## The minimum direct gap of ScAu2BiO4 (P-3m1) as a function of biaxial strain in the (0001) plane, with a search for a target value

Here I determine, with HSE06 calculations in VASP, the biaxial strain in the (0001) plane at which ScAu2BiO4 (P-3m1) has a minimum direct gap of 3.01 eV within 0.02 eV. The crystal structures had been relaxed with r2SCAN before these calculations. I can give results for -1.5, -0.75, 0, +0.75 and +1.5 % only, since these are the settings at which runs are possible.

I start at 0 %, which gives 2.90 eV. As the value is too low and one run leaves the direction open, my second run is at −1.5 %, with 2.68 eV. Drawing a straight line through the last two results, I expect the target at about +0.75 %. At +0.75 %, the nearest setting, I get 3.00 eV. That is close enough to the target of 3.01 eV, and the search ends here.